### Screening crystals that contain germanium for a target effective hole mass

Among 12 crystals that contain germanium, the aim is an effective hole mass of 0.812 mₑ (tolerance 0.050 mₑ). Candidates are calculated one by one using r2SCAN in VASP. Previous calculations provide the following values of band gap for the candidates:

```
candidate   structure  band gap (eV)
ZrHfGe2O6        P4mm           1.66
BaHgGeSe4        Ama2           1.64
Ge2Bi2Se5          Cm           0.48
GeP2H5CI3        Amm2           1.07
MgGeAsP    I2_12_12_1           1.58
SrGeH2O4        I-42d           4.90
Si2GeSnO8        Immm           3.34
HfGeO4           Pmmn           1.77
TiGeSn2O8        Cmm2           2.36
Si2GeSnO8        Imm2           3.48
Si13Ge             Cm           0.76
Hf5GeN8          R-3m           1.08
```

Earlier results for crystals that contain germanium show that a larger band gap mostly goes with a larger effective hole mass, which guides the choice of candidates. The first candidate is Ge2Bi2Se5, with an effective hole mass of 0.381 mₑ. This is too low, so a crystal with a larger band gap follows: Hf5GeN8, with 1.08 eV. It gives 0.626 mₑ. Drawing a straight line through the last two results suggests a band gap near 1.54 eV. The nearest remaining candidate is MgGeAsP (1.58 eV), giving 0.248 mₑ. The rule of thumb fails for MgGeAsP, whose result moved away from the target. The band gap alone does not decide the outcome. Since the value lies below the target, we choose TiGeSn2O8, a crystal with a larger band gap (2.36 eV). It returns 1.547 mₑ. A straight line through the last two results puts the target at a band gap of about 1.92 eV. Of the remaining candidates, HfGeO4 comes nearest (1.77 eV) and gives 1.365 mₑ. Too high: the next candidate needs a smaller band gap. BaHgGeSe4, at 1.64 eV, yields 0.776 mₑ. After six runs, this crystal is identified as the one sought.